## A screen of films that contain gallium by band gap

We looked among 13 films that contain gallium for one whose band gap came to 1.11 eV, within 0.06 eV, calculating one candidate after another with PBE in GPAW.

The mean nearest-neighbour distance of the candidates had been calculated before, and the values appear in the table below.

| candidate | crystal structure | film | mean nearest-neighbour distance (Å) |
|---|---|---|---|
| Ga3Co(100) | P4_2/mnm | 12.5 Å | 2.38 |
| CaGa2(11-20) | P6/mmm | 4.3 Å | 2.76 |
| NaLaGa8(010) | C2/m | 6.6 Å | 2.77 |
| Ga2CS(11-20) | R3m | 8.8 Å | 2.08 |
| NbGa3(100) | I4/mmm | 7.7 Å | 2.69 |
| Al2GaP3(100) | I-4m2 | 7.7 Å | 2.36 |
| LiGaS2(110) | I-42d | 6.0 Å | 2.28 |
| Ga2InBiAs2(11-20) | P3m1 | 4.3 Å | 2.55 |
| GaAu(001) | Pnma | 16.1 Å | 2.64 |
| Ga3Sb2As(100) | Imm2 | 6.4 Å | 2.56 |
| GaIn2Sb2As(010) | Imm2 | 13.5 Å | 2.66 |
| AlGa2As3(100) | I-4m2 | 8.1 Å | 2.47 |
| Ga3SbAs2(010) | Imm2 | 18.8 Å | 2.53 |

Previous calculations on films that contain gallium had shown a tendency for the band gap to be smaller when the mean nearest-neighbour distance was larger. That tendency guided which candidate came next. CaGa2(11-20) was calculated first. Its band gap came to 0.00 eV. With the result too low, the next pick was AlGa2As3(100), whose mean nearest-neighbour distance was smaller at 2.47 Å. It gave 1.13 eV. This crystal met the target, and the search ended there.